**A target change in volume per atom among bismuth-doped crystals**

Goal: find, among 14 bismuth-doped crystals, a crystal whose change in volume per atom is 2.8 % within 0.2 %. Calculations use PBEsol in the unnamed code, one candidate at a time.

Distances to the site's neighbours for each candidate, from earlier calculations:

<table>
<tr><th>candidate</th><th>crystal structure</th><th>defect</th><th>mean distance to neighbours (Å)</th></tr>
<tr><td>Ga4GeSb2Se</td><td>I-42m</td><td>Bi-doped, cell of 40 atoms</td><td>2.69</td></tr>
<tr><td>MgHfIn2O6</td><td>P-3m1</td><td>Bi-doped, cell of 40 atoms</td><td>2.41</td></tr>
<tr><td>HfTi2VO8</td><td>Cmm2</td><td>Bi-doped, cell of 24 atoms</td><td>2.29</td></tr>
<tr><td>W2B</td><td>I4/mcm</td><td>Bi-doped, cell of 24 atoms</td><td>2.85</td></tr>
<tr><td>La2Sb</td><td>I4/mmm</td><td>Bi-doped, cell of 30 atoms</td><td>3.38</td></tr>
<tr><td>Pb3O4</td><td>Pbam</td><td>Bi-doped, cell of 28 atoms</td><td>2.26</td></tr>
<tr><td>BaSrTi2O6</td><td>R3m</td><td>Bi-doped, cell of 40 atoms</td><td>2.14</td></tr>
<tr><td>BeSe</td><td>zinc blende</td><td>Bi-doped, cell of 54 atoms</td><td>2.72</td></tr>
<tr><td>MgSiO3</td><td>C2/c</td><td>Bi-doped, cell of 40 atoms</td><td>2.10</td></tr>
<tr><td>WO3</td><td>P2_1/c</td><td>Bi-doped, cell of 32 atoms</td><td>2.07</td></tr>
<tr><td>SiGeO4</td><td>C2</td><td>Bi-doped, cell of 36 atoms</td><td>2.11</td></tr>
<tr><td>Ba2SrPt3Sb3</td><td>R32</td><td>Bi-doped, cell of 36 atoms</td><td>2.72</td></tr>
<tr><td>Cu2HgSnSe4</td><td>I-42m</td><td>Bi-doped, cell of 40 atoms</td><td>2.78</td></tr>
<tr><td>In2SbAs</td><td>P3m1</td><td>Bi-doped, cell of 36 atoms</td><td>2.85</td></tr>
</table>

Earlier results for bismuth-doped crystals show that those with a larger distance to the site's neighbours mostly have a smaller change in volume per atom. This guides the choice among the candidates.

For Bi-doped MgSiO3, the first candidate, the calculated change in volume per atom is 4.8 %.

Too high. Next is Bi-doped MgHfIn2O6, which has a larger distance to the site's neighbours (2.41 Å), giving 2.8 %.

Close enough to 2.8 %. This crystal is the one, found after two runs.